Question: at which biaxial strain in the (001) plane does the strain normal to the plane of HfN (rock salt) reach 0.526 %, within 0.100 %? We answer this with PET-OMat-S calculations in UPET. Only the settings -2.4, -1.2, +1.2 and +2.4 % are available for runs.

Starting point: +1.2 %. This gives -0.547 %. So far the result is too low. From physics, a crystal that is stretched in a plane usually gets thinner across it. The next setting is chosen on the side this points to. -2.4 % gives 1.159 %. From a linear estimate, the target lies at about -1.1 %. We pick -1.2 %, the nearest available setting, and get 0.573 %. This matches 0.526 % within the tolerance. No further runs are needed.